Which of 13 crystals of four elements has an elastic constant C44 of 44.0 GPa, within 3.0 GPa? The elastic constant C44 is calculated for one candidate at a time, with SevenNet-l3i5 in SevenNet 0.13.0. The following table gives the volume per atom of the candidates, as obtained in earlier calculations.

```
candidate   structure  volume per atom (Å³)
CsLiWO4         F-43m                22.851
Ti2GeSnO6       Fm-3m                11.993
Al3GaSb2P2      P-4m2                24.863
Sr3HfNb2O9      P-3m1                13.856
Nb4BPTe2        P-3m1                18.345
Ce2LuScO6        P3m1                13.999
KRu2BiO6       P4/mmm                12.499
Eu2Sc2As2C      P-6m2                23.827
ScTiBi2O6          R3                13.407
Ca2TiVO6       P4/mmm                11.581
AlCdSbSe          R3m                30.049
Rb2ZnCoCl6      P-3m1                26.585
ZrHf2TiN4        P4mm                11.419
```

Since earlier results for crystals of four elements show that a larger volume per atom mostly comes with a lower elastic constant C44, the candidates are chosen with this in mind.

1. The search opens with Sr3HfNb2O9. Its elastic constant C44 is 90.7 GPa.
2. The result exceeds the target. The next candidate therefore has a larger volume per atom: Eu2Sc2As2C (23.827 Å³), which gives 27.8 GPa.
3. A straight line through the last two results puts the target at a volume per atom of about 21.259 Å³. Of the remaining candidates, CsLiWO4 comes nearest (22.851 Å³), and it gives 17.4 GPa.
4. This departs from the rule of thumb: CsLiWO4 lies further from the target. The volume per atom is thus not the only factor, and the search proceeds. Since the value lies below the target, Nb4BPTe2 follows, with its smaller volume per atom of 18.345 Å³. It yields 45.1 GPa.

This agrees with the target of 44.0 GPa within the tolerance, which identifies the crystal sought after four runs.